## Finding a chosen minimum optical phonon frequency among crystals that contain indium

Goal: among 11 crystals that contain indium, find one with a minimum optical phonon frequency of 88.4 cm⁻¹ (tolerance 3.0 cm⁻¹). Each candidate is calculated separately in UPET 0.3.1 at the PET-OMAD-S level.

Earlier calculations give the volume per atom of each candidate:

| candidate | structure | volume per atom (Å³) |
|---|---|---|
| GaInB2N4 | R3m | 9.43 |
| In4As3P | I-42m | 27.51 |
| GaIn2S3 | P-3m1 | 20.86 |
| TaInO4 | P2/c | 12.09 |
| In4SbAs2P | Pmm2 | 28.92 |
| Ga2In2SbP3 | Cmm2 | 24.67 |
| In3CuSb2S2 | P-4m2 | 26.99 |
| GaIn4CuS8 | F-43m | 20.87 |
| AlIn2P3 | P-3m1 | 18.81 |
| In4Sb2AsP | Cm | 30.43 |
| GaInO3 | R3c | 11.06 |

Among crystals that contain indium, a larger volume per atom mostly goes with a lower minimum optical phonon frequency, according to earlier results. The choice follows this. Beginning with GaIn2S3 gives 59.1 cm⁻¹. The result lies below the target. The next candidate therefore has a smaller volume per atom: TaInO4, at 12.09 Å³, which gives 104.8 cm⁻¹. Since the value is too high, a crystal with a larger volume per atom is chosen next. This is AlIn2P3, with 18.81 Å³, and it gives 90.2 cm⁻¹. This crystal fits the target, and the search ends after three runs.